Finding a crystal with a chosen minimum optical phonon frequency among crystals that contain germanium

This section records a search among 12 crystals that contain germanium for one with a minimum optical phonon frequency of 127.5 cm⁻¹, with a tolerance of 5.0 cm⁻¹. Candidates are calculated one after another with r2SCAN using the unnamed code. Known values of mean atomic mass for the candidates are as follows.

| candidate | structure | mean atomic mass (u) |
|---|---|---|
| MnPd2Ge | Heusler | 85.1 |
| Ge3Sn3N8 | R-3m | 49.0 |
| GePb4C3 | P-43m | 117.2 |
| MgZnGe2O6 | R3 | 33.1 |
| Ba2SiGeN4 | I-4 | 53.9 |
| SiGeSn2O8 | Cmmm | 38.8 |
| GePb4C3 | P-4m2 | 117.2 |
| Ag2GeTe3 | Cmc2_1 | 111.9 |
| TiTaGe2 | P4/mmm | 93.5 |
| ReGe2 | I4/mmm | 110.5 |
| Si3GeO8 | C2/m | 23.7 |
| CdGeO3 | R-3 | 46.6 |

Previous work on crystals that contain germanium shows that a higher mean atomic mass usually goes with a lower minimum optical phonon frequency. Within crystals that contain germanium, this serves as a guide when choosing which candidate to calculate. The first calculation, for Si3GeO8, yields 215.5 cm⁻¹. This is too high, so the next candidate has a higher mean atomic mass: MnPd2Ge, with 85.1 u. It gives 102.0 cm⁻¹. This is too low, so the next candidate has a lower mean atomic mass: Ba2SiGeN4, with 53.9 u. It gives 109.6 cm⁻¹. That falls short, so the next candidate is SiGeSn2O8, with a lower mean atomic mass of 38.8 u. The calculation gives 130.1 cm⁻¹. This is the crystal sought, as its value is close enough to 127.5 cm⁻¹.